The question is at which thickness of a film with (110) faces the ionisation energy of NaCl (rock salt) comes to 6.294 eV, within 0.008 eV. The runs use PBE in CP2K. Before these calculations, the structures had been relaxed with PBEsol. Only the settings 4, 7.9, 11.9 and 15.8 Å can be computed.

Start at 15.8 Å. The run gives 6.275 eV.

The value from the first run is too low. That run used an extreme setting, so only one direction is left. We take 11.9 Å next. The result is 6.296 eV. The result is close enough to the target. No further run is needed.